At what strain along [1-100] under uniaxial stress does the lattice thermal conductivity at 300 K of Al2O3 (R-3c) come to 36.26 W/(m K), within 0.50 W/(m K)? To answer this, we ran calculations with r2SCAN in the unnamed plane-wave code at a sequence of settings. The calculations could only be carried out at -1.5, 0, +1.5 and +3 %, so the answer has to be read from these settings.

A first run at +3 % yielded 28.31 W/(m K). Since the first result was too low and had come from a setting at the edge of the range, every remaining candidate lay on a single side of it. The search moved to +1.5 %, and this run gave 32.08 W/(m K). From a linear estimate based on the last two runs we expected the target at about -0.2 %, so we ran at 0 %, the closest setting available, and obtained 36.05 W/(m K). That is close enough to the target of 36.26 W/(m K), and no further runs were needed.

To close this part of the report, the table below sets out each run in the order in which it was made.

```
strain (%)	lattice thermal conductivity at 300 K (W/(m K))
3	28.31
1.5	32.08
0	36.05
```